**Exercise: setting the volume per atom of Ga3InP4 (R3m) by changing the biaxial strain in the (0001) plane**

We want to know at which biaxial strain in the (0001) plane the volume per atom of Ga3InP4 (R3m) comes to 20.82 Å³, allowing 0.10 Å³ either way. PBEsol calculations in Quantum ESPRESSO 7.5 will tell us. In this exercise, calculations are limited to -3, -1.5, 0, +1.5 and +3 %.

We start at +1.5 % and get 21.83 Å³. At this point the result is too high, and stretching a crystal usually gives it more volume. The search therefore continues with 0 %, which yields 21.35 Å³. The linear estimate from the last two runs is about -1.7 %. Of the available settings, -1.5 % is nearest. It gives 20.87 Å³. This lies within the tolerance of the target, so no further runs are needed.